To answer at which shear strain between [001] and [010] the mean nearest-neighbour distance of HfTiMo2N2 (Pm) reaches 2.090 Å within 0.002 Å, runs with LDA in SIESTA 5.4.2 are carried out. Only the settings 0, +2.25, +4.5 and +6.75 % were available for the runs.

With +6.75 % as the first setting, the result is 2.056 Å. Because the opening run already used the outermost setting and came out too low, the search could move in one direction only. The next run used +2.25 %, with the result 2.079 Å. According to a linear estimate from the last two runs, the target lies near +0.1 %. The closest available setting, 0 %, gives 2.091 Å. Since this result is close enough to the target of 2.090 Å, the search ends.